We seek the biaxial strain in the (111) plane at which PbSe (rock salt) has a band gap of 0.479 eV, within 0.010 eV. The calculations use SCAN in VASP. The available settings are -1.5, -1, -0.5 and 0 %. No others can be used.

At 0 %, the first run yields 0.566 eV.

An extreme setting was tried first. The value there is too high. Only one direction is left open. Setting −1 % is run next. It yields 0.400 eV.

The linear estimate from the last two runs is about −0.52 %. We run the nearest setting, −0.5 %. The result is 0.485 eV.

This is within the tolerance. The search ends.

The table lists every run described above, in the order in which it was made.

```
strain (%)  band gap (eV)
0                   0.566
−1                  0.400
−0.5                0.485
```